We look for the pressure at which Cu3Ir (Cmmm) has a lattice parameter b of 4.38 Å, within 0.01 Å, and run r2SCAN calculations in VASP to find it. Only 0, 4, 8 and 12 GPa are available as settings for the runs.

At 0 GPa, the first calculation yields 4.41 Å. The current value is too high. Physics tells us that pressure usually shortens the lattice parameters. On that basis we pick 4 GPa next and get 4.38 Å. That hits the target. The search ends at 4 GPa with 4.38 Å, after two runs.